At which share of Ni replaced by Pt does the lattice parameter c of Ni2SiGe (P2_1/m) reach 6.06 Å, within 0.02 Å? Calculations with PBE in the unnamed plane-wave code are used to find out. Calculations are available only at 0, 25, 50, 75 and 100 %.

At 50 %, the starting point, the result is 6.00 Å. This is too low, and one run does not show which direction to take. A second run at 0 % gives 5.77 Å.

The last step went the wrong way. The next run is therefore at 100 %, on the other side, and gives 6.13 Å. The last two runs, joined by a straight line, meet the target near 81 %. Of the available settings, 75 % is closest. It gives 6.05 Å. With the target at 6.06 Å, the result falls within the tolerance. The search therefore stops.

The runs described above are listed below in the order in which they were made.

| share replaced (%) | c (Å) |
|---|---|
| 50 | 6.00 |
| 0 | 5.77 |
| 100 | 6.13 |
| 75 | 6.05 |